The task is to find the pressure that brings the lattice parameter a of GaIn2As2N (P3m1) to 3.865 Å, within 0.007 Å. Each run is a calculation with PBE in VASP. The calculations are limited to the settings 0, 1.5, 3, 4.5 and 6 GPa.

Start with a run at 3 GPa. This gives 3.935 Å.

Physics helps here: pressure usually shortens the lattice parameters. The current value is too high. So we move to 6 GPa. Its result is 3.867 Å. That is close enough to 3.865 Å. No further run is needed.